Which pressure gives SiGe2C (P3m1) a density of 4.805 g/cm³, within 0.030 g/cm³? We answer this with r2SCAN calculations in VASP 6.6.1. We treat the settings as a discrete list: 0, 4, 8, 12 and 16 GPa. A run at any value outside this list is not possible.

At 0 GPa, our first run yields 4.315 g/cm³.

The value so far is too low. Since pressure raises the density, we move to 4 GPa, which gives 4.501 g/cm³.

We fit a straight line to the last two runs and read off about 10.5 GPa. The run at 12 GPa, nearest to that, gives 4.821 g/cm³.

This is within the tolerance, so the search stops here.